# A target band gap among crystals that contain nitrogen

We have 8 crystals that contain nitrogen. We want one whose band gap is 1.669 eV, give or take 0.090 eV. Candidates are calculated one by one with r2SCAN in the unnamed plane-wave code. The table below gives the known mean atomic mass of each candidate.

```
candidate         mean atomic mass (u)
AlIn5Sb4N2 (Pm)                  93.01
Ta2MoN3 (P-6m2)                  83.31
Ge5SnN8 (R-3m)                   42.42
Sc2AlN3 (Immm)                   26.49
Ga2In2As3N (R3m)                 75.98
Li2SeC2SN2 (P1)                  22.12
Zr2N2O (C2/m)                    45.29
Ti2NbMoN4 (Cmmm)                 42.58
```

Among crystals that contain nitrogen, a higher mean atomic mass mostly goes with a smaller band gap. We use this to choose the next candidate.

1. Start with Li2SeC2SN2. The calculated band gap is 4.515 eV.
2. This is above the target. Next comes Ga2In2As3N, whose mean atomic mass is higher: 75.98 u. It gives 0.000 eV.
3. That is too low. So we pick a crystal with a lower mean atomic mass: Ti2NbMoN4, whose mean atomic mass is 42.58 u. It gives 0.000 eV.
4. A lower mean atomic mass should bring the value up. So we try Sc2AlN3, at 26.49 u. The result is 0.882 eV.

Consider where the search has led. The rule we followed, together with the results, puts the mean atomic mass of the wanted crystal between 22.12 u and 26.49 u. We have no untried candidate in that range, so the search stops. Of all the results, that of Sc2AlN3 came nearest, at 0.882 eV.